Picking from films with (010) faces a crystal with the right ionisation energy

Here is the search for an ionisation energy of 4.39 eV, within 0.08 eV, among 10 films with (010) faces. The ionisation energy was calculated for one candidate at a time, with PBE in GPAW 26.7.0. For the geometries, I used structures that had been relaxed with PBEsol beforehand.

The candidates' band gaps, from calculations done earlier, are set out in this table:

```
candidate        crystal structure             film  band gap (eV)
ZnCd3HgTe5(010)                 Cm            9.1 Å           1.39
GaInAsP(010)                    Pm           10.2 Å           1.04
AlGa5P6(010)                    Cm           11.5 Å           1.11
Bi3SbTe3S3(010)                 Cm            4.2 Å           1.70
Sb2Te2Se(010)                 C2/m            6.3 Å           0.30
Al2GaInS6(010)                  Cm            5.5 Å           1.84
PbF2(010)                     Pnma            3.9 Å           4.56
Si3GeSn2(010)                 Imm2  8.3 Å, H-capped           0.69
SiGeO4(010)                   Cmmm           15.3 Å           2.32
Rb4PdPtC4(010)                C2/m           10.7 Å           0.52
```

Past results for films with (010) faces show the band gap and ionisation energy rising together for the most part, with a larger band gap generally meaning a higher ionisation energy. That shaped the order of the search.

The search began with SiGeO4(010), giving 7.65 eV.

With the result too high, I turned to Sb2Te2Se(010), which has a smaller band gap (0.30 eV), and obtained 4.37 eV.

So this is the crystal in question, and the search ended after two runs.